We search for the pressure at which the volume per atom of TiNiSi4 (Amm2) reaches 12.83 Å³ within 0.05 Å³, using r2SCAN calculations in VASP. The available settings are limited to 0, 2.5, 5 and 7.5 GPa.

The search begins at 0 GPa, which gives 13.24 Å³. So far the result is too high. From physics, pressure lowers the volume per atom. This points to 5 GPa, and the run gives 12.73 Å³. The target lies between the results at 0 GPa and 5 GPa, so we next run 2.5 GPa, which lies between them. It gives 12.97 Å³. None of the available settings gives a result within the tolerance. The results for the neighbours 2.5 GPa and 5 GPa enclose the target of 12.83 Å³, and 5 GPa lies nearest with 12.73 Å³. Interpolating linearly between them gives roughly 4.0 GPa for the target.

We summarize all of these runs in the table below, listed in the order in which they ran.

```
pressure (GPa)  volume per atom (Å³)
0                              13.24
5                              12.73
2.5                            12.97
```